Search among crystals of space group I4_1/amd for a given density

Calculations with PBEsol in the unnamed code, one candidate at a time, look for a density of 8.2 g/cm³ within 0.6 g/cm³ among 11 crystals of space group I4_1/amd.

The candidates with their known mean atomic mass:

```
candidate  mean atomic mass (u)
CaSi2                        32
C                            12
Os                          190
Cu                           64
Mo2N                         69
Rh                          103
Au                          197
ZrO2                         41
TiAl2                        34
Ti                           48
ZrSiO4                       31
```

Earlier results for crystals of space group I4_1/amd show that a higher mean atomic mass mostly goes with a higher density. This guides the choice of candidates.

1. First candidate: Rh, 11.4 g/cm³.
2. The result is too high, which points to a lower mean atomic mass. The next candidate is therefore Mo2N, with a mean atomic mass of 69 u, and it gives 9.7 g/cm³.
3. By a straight line through the last two results, the target lies near a mean atomic mass of 39 u. ZrO2, at 41 u, comes nearest and gives 4.8 g/cm³.
4. A straight line through the last two results puts the target at a mean atomic mass of about 60 u. Nearest among those left is Cu (64 u), giving 8.5 g/cm³.

Close enough to 8.2 g/cm³, so this is the crystal sought.